This page records a search for the biaxial strain in the (0001) plane that brings the mean nearest-neighbour distance of ZrHf2NbS8 (P-3m1) to 2.5165 Å (tolerance 0.0010 Å), using PBE+D3(BJ) in VASP. The only settings available for runs are -3, -2, -1 and 0 %.

The first run, at 0 %, gives 2.5238 Å. The result so far is too high. Since stretching a crystal usually moves its atoms apart, I moved to -1 %, which gives 2.5166 Å. That is within the tolerance, so the search ends here.